Among 12 crystals that contain platinum, the target is a density of 17.2 g/cm³ to within 0.3 g/cm³. Calculations use PBEsol in Quantum ESPRESSO 7.5 and treat one candidate at a time. The mean atomic mass of each candidate is known in advance:

```
candidate,structure,mean atomic mass (u)
Pd3Pt5,I4/mmm,162
ScPt3,Cu3Au type,158
CuPtMo6,Pm-3,104
La2VPtO6,P4/mmm,62
Pt6Si2Ge,P-6,144
LiZnPt6,P4/mmm,155
Ti2CoCu2Pt2Ru,Pmmm,97
ZnCd2Pt,P4/mmm,121
Co3PdPt3,R3,124
Zr4NiPt3Ge4,R3m,108
ScPt2,cubic Laves,145
AgPtRu2,P3m1,126
```

The search draws on a trend seen earlier for crystals that contain platinum: a higher mean atomic mass mostly comes with a higher density.

Candidate 1, Co3PdPt3, yields 15.6 g/cm³. Too low. Next is Pt6Si2Ge, whose mean atomic mass is higher at 144 u. Result: 16.5 g/cm³. Below target, so the search moves to ScPt2, with a higher mean atomic mass (145 u), and obtains 14.2 g/cm³. The result for ScPt2 departs from the expected trend, which shows that the mean atomic mass is only a rough guide. The search proceeds. To bring the value up, Pd3Pt5 is chosen for its higher mean atomic mass of 162 u. It yields 18.2 g/cm³. A straight line through the last two results puts the target at a mean atomic mass of about 158 u. Of the remaining crystals, ScPt3 comes nearest (158 u) and gives 17.0 g/cm³. This crystal fits the requirement within the tolerance, which completes the search after five runs.